**A target maximum instantaneous d-shell moment among crystals of three elements**

We look for a crystal among 14 crystals of three elements whose maximum instantaneous d-shell moment is 1.870 μB, to within 0.030 μB. Candidates are calculated one by one with PBEsol+DMFT in w2dynamics 1.1.5 on the bands of Quantum ESPRESSO 7.5. Before these calculations, all structures had been relaxed with HSE06. The calculations assume a paramagnet at 600 K.

Earlier calculations give the maximum lasting d-shell moment for every candidate, as shown in the following table.

```
candidate,max. lasting moment of a d shell (μB)
MgTi2O5 (Cmcm),0.027
Li3VTe4 (P-43m),0.000
Mg2NiO3 (Immm),1.882
ZrNiO3 (R-3),1.882
Au2MoO4 (spinel),0.040
AlCuO2 (R-3m),0.000
La2NiS4 (I4/mmm),0.536
TiPtGe (half-Heusler),0.028
Y2NiO4 (I4/mmm),1.797
Zr3TiO8 (I-42m),0.000
SrNiO2 (Cmcm),1.795
Mn3CdTe4 (P-43m),4.827
MgTiO3 (R-3),0.000
TiNiGe (half-Heusler),0.020
```

Earlier results for crystals of three elements show that those with a larger maximum lasting d-shell moment mostly have a larger maximum instantaneous d-shell moment. This guides the choice of the next candidate. For the first candidate, MgTiO3, the maximum instantaneous d-shell moment comes out as 1.169 μB. Too low. Moving to a larger maximum lasting d-shell moment, the search takes SrNiO2, at 1.795 μB, which returns 1.874 μB. This crystal meets the target of 1.870 μB, and the search stops after two runs.